Comparing films that contain europium against a target surface energy

Calculations with MACE-MPA-0, run in MACE, are made one candidate at a time to find which of 10 films that contain europium reaches a surface energy of 0.44 J/m², within 0.02 J/m².

The mean nearest-neighbour distance of each candidate is known from earlier calculations and is listed below.

| candidate | crystal structure | film | mean nearest-neighbour distance (Å) |
|---|---|---|---|
| EuS(001) | rock salt | 5.8 Å | 2.84 |
| EuMg(110) | CsCl type | 11.3 Å | 3.46 |
| EuAl4(100) | I4/mmm | 4.3 Å | 2.78 |
| EuPd2Si2(100) | I4/mmm | 4.2 Å | 2.55 |
| EuAl2GaAs(11-20) | P3m1 | 6.3 Å | 2.66 |
| CaEu(11-20) | WC type | 7.8 Å | 3.90 |
| EuZn2P2(11-20) | P-3m1 | 4.0 Å | 2.52 |
| KEuAl2Au2(010) | Cm | 4.9 Å | 2.79 |
| EuGe2(11-20) | P6/mmm | 6.6 Å | 2.77 |
| EuGdO2(11-20) | R3m | 7.7 Å | 2.22 |

For films that contain europium, earlier results suggest that the mean nearest-neighbour distance and the surface energy tend to move in opposite directions. Candidates with a larger mean nearest-neighbour distance are therefore expected to have a lower surface energy.

First in line is EuMg(110), with a calculated value of 0.53 J/m². Too high. A larger mean nearest-neighbour distance should help, so CaEu(11-20) (3.90 Å) comes next and yields 0.43 J/m². This is the crystal that was sought, and no further candidates need to be checked.